Among 11 crystals that contain gallium, a crystal is sought whose shear modulus is 23.2 GPa ± 2.0 GPa. Candidates are calculated one by one with PET-MAD-S 1.6 in UPET.

Known volume per atom of the candidates (earlier calculations):

```
candidate    structure  volume per atom (Å³)
Ga3Bi2P           Imm2                 27.63
Ga6SbAs3PN          Cm                 21.03
AlGa7Sb8          Pmm2                 28.99
Ga5AsP2N2           Cm                 16.61
Al2Ga2Sb3As       Fmm2                 27.51
Mg2GaAgSe4      Pmn2_1                 25.67
GaBP2           Pmc2_1                 15.56
Ga2InAsN2         P3m1                 16.25
GaIn3Sb4           R3m                 33.50
Hf4AlGa         P4/mcc                 19.88
GaAuAsP            R3m                 21.97
```

The choice is guided by earlier results for crystals that contain gallium, in which a larger volume per atom was mostly accompanied by a lower shear modulus.

Calculation begins with GaBP2, which gives 85.7 GPa. The value is above the target, which calls for a larger volume per atom. AlGa7Sb8, at 28.99 Å³, gives 28.1 GPa. The result exceeds the target. The next candidate has a larger volume per atom: GaIn3Sb4 (33.50 Å³), giving 23.0 GPa. This is the crystal sought. The search is complete after three runs.